### Which of the films with (110) faces has the wanted ionisation energy

This exercise looks for an ionisation energy of 4.003 eV, within 0.100 eV, among 10 films with (110) faces. Candidates are run one after the other with RPBE in VASP. All structures had been relaxed beforehand with PBE. For each candidate the band gap is already known from previous calculations, as shown below.

```
candidate      crystal structure                     film  band gap (eV)
HfSiO4(110)                F-43m                    8.7 Å            0.7
SiO2(110)                 rutile                   12.0 Å            3.8
CdTe(110)            zinc blende                    7.0 Å            1.6
AgCl(110)              rock salt                   11.9 Å            1.2
TiSiO4(110)               I4_1md                    8.8 Å            2.3
InBi(110)            zinc blende                    9.7 Å            0.2
PbSe(110)              rock salt                   13.2 Å            1.0
K3Ag2Cl5(110)                  –  11 Å, Ag at the surface            2.4
KCl(110)                       –   11 Å, K at the surface            4.3
In3SbAs2(110)                  –  13 Å, Sb at the surface            0.3
```

For films with (110) faces, earlier results link a larger band gap to a higher ionisation energy in most cases. The choice of candidates follows this rule.

First we calculate PbSe(110): the ionisation energy is 4.593 eV.

Since the value is above the target, the next choice is InBi(110), whose band gap is smaller at 0.2 eV. The result is 4.043 eV.

This crystal is the one that was looked for, and the search ends.